## Finding a crystal with a set minimum direct gap among crystals of three elements

This part of the report searches 10 crystals of three elements for one with a minimum direct gap of 1.186 eV, within 0.100 eV, and the minimum direct gap of each candidate is calculated in turn with PBE+rVV10L in VASP. These calculations start from crystal structures which had been relaxed with PBE beforehand.

Since the mean atomic mass is already available for every candidate, it is given in the following table.

| candidate | mean atomic mass (u) |
|---|---|
| Li2PbO2 (C2/c) | 50.62 |
| HfSnS4 (Imma) | 70.91 |
| Si3SnO8 (Fmm2) | 27.58 |
| Ge3Sn2Te5 (Cm) | 109.33 |
| LiAg3Br4 (C2/m) | 81.27 |
| BaClF (P4/nmm) | 63.93 |
| Zr3HfO8 (I-42m) | 48.35 |
| LiAg3I4 (C2/m) | 104.77 |
| LiAg3Cl4 (C2/m) | 59.04 |
| Na2PbO2 (C2/c) | 57.04 |

The choice of candidates was guided by earlier results for crystals of three elements, which show that those with a higher mean atomic mass mostly have a smaller minimum direct gap. The first candidate is LiAg3Cl4, whose minimum direct gap comes out as 1.421 eV. Because the last result is too high, BaClF was taken next, as its mean atomic mass of 63.93 u is higher, and the calculation gives 5.360 eV. This does not fit the rule of thumb, since the result for BaClF is further from the target, which means that more than the mean atomic mass is involved, and the search continues. Since the result is too high, I chose a crystal with a higher mean atomic mass next, namely Ge3Sn2Te5 (109.33 u), and it gives 0.506 eV. Drawing a straight line through the last two results, the target would be reached at a mean atomic mass of about 102.97 u, so the nearest remaining candidate, LiAg3I4 (104.77 u), was calculated next and gives 1.279 eV. This meets the target of 1.186 eV within the tolerance, so the search ends with this crystal after four runs.